### Selection among crystals with the antifluorite structure by band gap

Calculations with PBE+D3 in CP2K 2026.2 are carried out on 11 crystals with the antifluorite structure, one at a time, to find one with a band gap of 2.01 eV, within 0.10 eV. For all candidates, the mean nearest-neighbour distance has already been calculated. The values are collected below.

| candidate | mean nearest-neighbour distance (Å) |
|---|---|
| Li2S | 2.429 |
| Li2O | 1.980 |
| Ca2As | 3.008 |
| Ag2S | 2.669 |
| Ga2Au | 2.645 |
| Zn2Au | 2.605 |
| Al2Au | 2.589 |
| Li2Se | 2.550 |
| Na2Se | 2.943 |
| Na2O | 2.386 |
| Li2Te | 2.779 |

Previous calculations on crystals with the antifluorite structure show a tendency for the band gap to be smaller when the mean nearest-neighbour distance is larger. This tendency informs the choice of the next candidate. Starting with Ga2Au, the result obtained is 0.00 eV. The value lies below the target. The search therefore moves to Na2O, whose mean nearest-neighbour distance of 2.386 Å is smaller, and obtains 2.03 eV. With this result the search is complete after two runs. The crystal matches 2.01 eV within the tolerance.